Finding the strain along [001] under uniaxial stress that gives La4NiO8 (Cmmm) the wanted transverse strain

I want to find the strain along [001] under uniaxial stress at which La4NiO8 (Cmmm) has a transverse strain of −0.22 %, to within 0.03 %. The runs use PET-OMat-S in UPET 0.3.1. The setup allows runs at -1, -0.5, +0.5 and +1 %, with no settings in between or beyond these.

I start at +0.5 %, which gives −0.15 %.

The value so far is too high. Since a crystal that is stretched in one direction usually shrinks across it, the next run moves to +1 %, which gives −0.32 %.

Between +0.5 % and +1 % the result passes the target of −0.22 %, but neither of these two neighbouring settings lands within the tolerance. The nearest result is −0.15 %, from +0.5 %. A straight-line estimate puts the target at about +0.71 %.